# Picking a crystal with a set volume per atom from crystals of space group Pmmm

This brief searches 13 crystals of space group Pmmm for one whose volume per atom is 14.148 Å³, to within 0.200 Å³. Each candidate is calculated in turn with PET-OMat-S, using UPET. For every candidate, the mean atomic mass is known in advance and given below.

| candidate | mean atomic mass (u) |
|---|---|
| FeCoPt2 | 126 |
| FeNi2Pt | 92 |
| TiAlCoPt | 82 |
| Ni3Cu | 60 |
| MnFeNi2 | 57 |
| NbVW2Si4Ge4 | 76 |
| Fe3Pd4Pt | 99 |
| Zr2NbMoB8 | 38 |
| TaVO4 | 49 |
| GaCu2Ag3Pd2 | 92 |
| NbCoRuMo | 87 |
| Cs2Pb2I3Br3 | 130 |
| CoNiCuPt | 94 |

Earlier results indicate that, for crystals of space group Pmmm, the volume per atom is mostly larger where the mean atomic mass is higher. The choice of candidates follows this pattern.

First in line is FeNi2Pt, with a calculated value of 12.398 Å³. This is too low, so a crystal with a higher mean atomic mass is tried next: Fe3Pd4Pt, whose mean atomic mass is 99 u. It gives 14.283 Å³. That matches the target of 14.148 Å³, so this is the crystal that was sought.